Among 11 crystals of space group Pm-3m that contain oxygen, we looked for one with a density of 4.3 g/cm³, within 0.1 g/cm³. The density was calculated with PET-OMat-S in UPET 0.3.1, candidate by candidate.

Each candidate came with a known mean atomic mass, shown below.

| candidate | mean atomic mass (u) |
|---|---|
| Mg3MnO4 | 24.0 |
| Cd3CoO4 | 57.5 |
| SrEu3O4 | 75.9 |
| Hf3NbO8 | 63.0 |
| FeNi3O4 | 37.0 |
| Mg3ZnO4 | 25.3 |
| CdSn3O4 | 66.6 |
| Sr7CaTi8O24 | 35.5 |
| K3BrO | 42.6 |
| MgZn3O4 | 35.6 |
| Fe3NiO4 | 36.3 |

Earlier results for crystals of space group Pm-3m that contain oxygen showed a pattern. Those with a higher mean atomic mass mostly had a higher density. This guided the choice. A first calculation on FeNi3O4 gave a density of 6.3 g/cm³. The result was above the target. We chose Mg3MnO4, whose mean atomic mass was lower at 24.0 u. It gave 3.9 g/cm³. A linear estimate placed the target at a mean atomic mass of about 26.2 u. Among the remaining crystals, Mg3ZnO4 was closest at 25.3 u. It came out at 4.3 g/cm³. That result lay within the tolerance. This was the crystal looked for, found after three runs.